# Locating a desired substitution energy among tellurium-doped crystals that contain bromine

Among 10 tellurium-doped crystals that contain bromine, one with a substitution energy of 1.0 eV, within 0.1 eV, was searched for by calculating candidates one by one with PET-OMat-S+D3(BJ) in UPET. As a starting point, the following table gives the distance to the site's neighbours of each candidate from earlier calculations.

| candidate | crystal structure | defect | mean distance to neighbours (Å) |
|---|---|---|---|
| CsK3Br4 | Im-3m | Te-doped, cell of 32 atoms | 3.584 |
| SiPBr | Ima2 | Te-doped, cell of 30 atoms | 2.546 |
| CdHgBr4 | P-4m2 | Te-doped, +0.75% biaxial strain in the (001) plane, cell of 24 atoms | 2.698 |
| RbKIBr | P4/mmm | Te-doped, cell of 32 atoms | 3.415 |
| MgCdI2Br2 | Pmm2 | Te-doped, cell of 24 atoms | 2.745 |
| SnPb2I4Br2 | P3m1 | Te-doped, cell of 36 atoms | 3.113 |
| MgBr2 | CdI2 type | Te-doped, −0.5% biaxial strain in the (0001) plane, cell of 27 atoms | 2.841 |
| SbSeBr | Pnma | Te-doped, cell of 24 atoms | 2.988 |
| ZrHfBr8 | P2 | Te-doped, cell of 40 atoms | 2.728 |
| Ti2BrN2Cl | Pmm2 | Te-doped, cell of 24 atoms | 2.739 |

In earlier results for tellurium-doped crystals that contain bromine, those with a larger distance to the site's neighbours were mostly found to have a higher substitution energy, and the candidates were selected accordingly.

1. Starting with Te-doped RbKIBr, we obtain a substitution energy of 2.5 eV.
2. With the value above the target, we turned to Te-doped CdHgBr4, whose distance to the site's neighbours is smaller at 2.698 Å, giving 1.7 eV.
3. Being too high, the value calls for a smaller distance to the site's neighbours. For Te-doped SiPBr, with 2.546 Å, the result is 1.0 eV.

This crystal is therefore the one sought, and the search ended after three runs.